Calculations with SevenNet-l3i5 in SevenNet are used to find the biaxial strain in the (11-20) plane at which the volume per atom of SnPb4SeS4 (R3m) matches 27.264 Å³, with a tolerance of 0.040 Å³. Runs were possible at -2.4, -1.6, -0.8 and 0 % only, and the discussion below is confined to these settings.

The search begins at -0.8 %, where the result is 27.009 Å³. At 0 %, the calculation gives 27.249 Å³. This setting was selected because the preceding value was too low and because stretching a crystal usually gives it more volume. This lies within the tolerance, and the search therefore ends after two runs.